Our task is to locate the biaxial strain in the (110) plane that brings the strain normal to the plane of NbRh3 (Cu3Au type) to -0.73 %, within 0.20 %, by means of PET-OMat-S calculations in UPET. The search is restricted to the settings at which runs can be performed, namely -3, -1.5, +1.5 and +3 %.

Starting at -1.5 %, we obtain 1.01 %. We know from physics that a crystal that is stretched in a plane usually gets thinner across it. With the present value too high, the appropriate next setting is +3 %, and the calculation there gives -1.61 %. Drawing a straight line through the two most recent points, we expect the target at roughly +1.5 %. The closest setting we can use is +1.5 %. It gives -0.86 %. The result therefore meets the target within the tolerance. In total, three runs were needed.